BAs (zinc blende): the isotropic strain at which a target volume per atom is reached

It is to be determined at which isotropic strain a volume per atom of 14.95 Å³ ± 0.08 Å³ is obtained for BAs (zinc blende). PBE calculations are run in the unnamed plane-wave code for this. Runs may be carried out at -3, -2.5, -2, -1.5, -1, -0.5, 0, +0.5, +1, +1.5, +2, +2.5 and +3 %, and at no other settings.

First, 0 % is tried. This gives 13.90 Å³.

Because a stretched lattice has more volume per atom, a value that is too low indicates on which side the next setting should lie. The setting +2.5 % was taken and yielded 14.97 Å³.

The target of 14.95 Å³ is reached within the tolerance. No further settings were tried.